We asked at which pressure the mean nearest-neighbour distance of NaBr (rock salt) reaches 2.7895 Å, to within 0.0090 Å, and answered this with PBEsol calculations in Quantum ESPRESSO. Runs could be performed only at 0, 1.5, 3 and 6 GPa.

A first run at 1.5 GPa gives 2.9078 Å.

At this point the value is too high. It is known that pressure usually brings the atoms closer together. Following this, we chose 6 GPa, which gives 2.7929 Å. That result lies within the tolerance, so the search stops after two runs.